This search looks for a crystal with a density of states near the Fermi level of 0.430 states/eV per atom, within 0.020 states/eV per atom, among 13 crystals that contain titanium. The density of states near the Fermi level is calculated with LDA in CP2K, one candidate at a time. Earlier calculations provide the starting data. The table lists the mean nearest-neighbour distance for each candidate.

| candidate | structure | mean nearest-neighbour distance (Å) |
|---|---|---|
| TiZnPbS4 | R3m | 2.40 |
| TiN | NiAs type | 2.11 |
| Ti2GeC | P6_3/mmc | 2.24 |
| TiGe2 | I4/mmm | 2.72 |
| TiMo2Si6 | C222 | 2.49 |
| TiGa | P4/nmm | 2.78 |
| TiB2 | P6/mmm | 1.93 |
| TiAl3 | Pmm2 | 2.74 |
| KTiPBr | R3m | 2.68 |
| ZrTiTe2N | R3m | 2.46 |
| Zr2Ti3N5 | C2/m | 2.11 |
| ZrTiSi3Ge | C2 | 2.59 |
| TiCo2Bi | Heusler | 2.63 |

In earlier results for crystals that contain titanium, the mean nearest-neighbour distance and the density of states near the Fermi level mostly rise together. Candidates with a larger mean nearest-neighbour distance are therefore expected to have a higher density of states near the Fermi level. This guides the choice. The search starts with TiCo2Bi. The result is 1.372 states/eV per atom. Since the value is too high, the next crystal needs a smaller mean nearest-neighbour distance. TiB2 has a mean nearest-neighbour distance of 1.93 Å. Its calculated value is 0.123 states/eV per atom. The target is higher than this result. The next choice is Ti2GeC, whose mean nearest-neighbour distance is larger, at 2.24 Å. It gives 0.381 states/eV per atom. A straight line through the last two results puts the target at a mean nearest-neighbour distance of about 2.30 Å. Among the remaining candidates, TiZnPbS4 comes nearest, at 2.40 Å. It gives 0.430 states/eV per atom. The target of 0.430 states/eV per atom is met by this crystal. The search stops after four runs.